Which of 9 crystals that contain antimony has a maximum zone-centre phonon frequency without LO shift of 116.35 cm⁻¹, within 9.00 cm⁻¹? To find out, I calculated the maximum zone-centre phonon frequency without LO shift for one candidate at a time. I used optB88-vdW in VASP.

We begin with known values. The following table gives the mean nearest-neighbour distance of each candidate from earlier calculations.

| candidate | structure | mean nearest-neighbour distance (Å) |
|---|---|---|
| Sb2Se3 | R-3m | 2.872 |
| Ga2InSbAs2 | P3m1 | 2.540 |
| Al2SbAs | P3m1 | 2.542 |
| Al2SbP | P3m1 | 2.469 |
| Li3Sb | Fm-3m | 2.834 |
| K3Sb | Fm-3m | 3.637 |
| RbCdSb | P4/nmm | 3.235 |
| GaSb | zinc blende | 2.686 |
| LaSb | rock salt | 3.270 |

Earlier results for crystals that contain antimony show a trend. Those with a larger mean nearest-neighbour distance mostly have a lower maximum zone-centre phonon frequency without LO shift. We use this to guide the choice.

The search begins with RbCdSb. Its maximum zone-centre phonon frequency without LO shift is 135.11 cm⁻¹. The last result is above the target. So I looked for a larger mean nearest-neighbour distance. LaSb has a mean nearest-neighbour distance of 3.270 Å and gives 112.10 cm⁻¹. The target of 116.35 cm⁻¹ is met within the tolerance. The search over crystals took two runs.